Aim: find the biaxial strain in the (10-10) plane at which Mn3PtN (R-3m) has a density of states near the Fermi level of 1.112 states/eV per atom, within 0.005 states/eV per atom. Method: PBEsol, run in GPAW 26.7.0. Calculations are limited to 0, +1, +2 and +3 %.

A first run is made at 0 %. It gives 1.189 states/eV per atom. +2 % comes next and gives 1.111 states/eV per atom. The opening run, made at the end of the range, came out too high, which left only one direction to search. That meets the target of 1.112 states/eV per atom within the tolerance, so no further runs are needed. By interpolation, the setting for exactly 1.112 states/eV per atom is about +1.97 %.